# Worked example: searching tin-doped crystals that contain sulfur for a target change in volume per atom

The task: among 8 tin-doped crystals that contain sulfur, find one with a change in volume per atom of −0.5 %, give or take 0.1 %. Each candidate is calculated separately with PBE+D3(BJ), using the unnamed plane-wave code. Earlier calculations give the distance to the site's neighbours for each candidate, as listed here.

```
candidate,crystal structure,defect,mean distance to neighbours (Å)
GaIn3S4,P3m1,"Sn-doped, cell of 32 atoms",2.6294
Bi2SO5,Aem2,"Sn-doped, cell of 32 atoms",2.5642
Ga3InSe3S,P3m1,"Sn-doped, cell of 32 atoms",2.6924
BiSb3Te3S3,R3m,"Sn-doped, cell of 30 atoms",2.7952
SiS2,Ibam,"Sn-doped, cell of 48 atoms",2.4003
Ga3InSe2S2,P3m1,"Sn-doped, cell of 32 atoms",2.6185
Al4TeSeS2,P3m1,"Sn-doped, cell of 32 atoms",2.7591
Al8Se5S3,P3m1,"Sn-doped, cell of 48 atoms",2.6455
```

For tin-doped crystals that contain sulfur, earlier results show the distance to the site's neighbours and the change in volume per atom mostly moving in opposite directions, so a larger distance to the site's neighbours suggests a smaller change in volume per atom. That guides our choice. As a first try we take Sn-doped Al8Se5S3. The calculated change in volume per atom is −0.1 %. Since the result exceeds the target, the next candidate has a larger distance to the site's neighbours. This is Sn-doped Al4TeSeS2 (2.7591 Å), which gives −0.3 %. That's above the target. Next is Sn-doped BiSb3Te3S3, whose distance to the site's neighbours is larger at 2.7952 Å, and it gives −0.5 %. So this crystal is the one we were looking for.